The ionisation energy of 12 films with (010) faces is calculated one by one with PBEsol in VASP until one comes to 5.26 eV within 0.07 eV. For each candidate, the band gap is known from earlier calculations:

```
candidate         crystal structure    film  band gap (eV)
Al5As3P2(010)                    Cm   4.0 Å            2.0
Y2O3(010)                      Pccn  18.2 Å            2.0
ZnWO4(010)                     P2/c  11.4 Å            3.0
Sb2TeSeS(010)                P2_1/m   8.1 Å            1.1
TaNbO5(010)                      Cm   9.6 Å            2.1
Ag4TeSe(010)                     Pc   8.7 Å            0.5
MgCd2Te3(010)                  Imm2  13.7 Å            1.6
AlIn2SbP2(010)                 Imm2   4.2 Å            0.9
PdPtSe4(010)                 P2_1/c   5.9 Å            1.0
Mg2ZnHg2Te5(010)                 Cm   6.8 Å            1.4
AgIrTe4(010)                 P2_1/c   6.6 Å            0.2
GaIn2As2P(010)                 Imm2   8.3 Å            0.8
```

Within films with (010) faces, earlier data link a larger band gap with a higher ionisation energy in most cases. This guides the choice, and the rule is not applied beyond films with (010) faces. The first candidate is MgCd2Te3(010), with an ionisation energy of 5.54 eV. This is too high, so a crystal with a smaller band gap is next: Mg2ZnHg2Te5(010), with 1.4 eV. It gives 5.26 eV. The value lies within the tolerance, so this crystal is the answer to the search.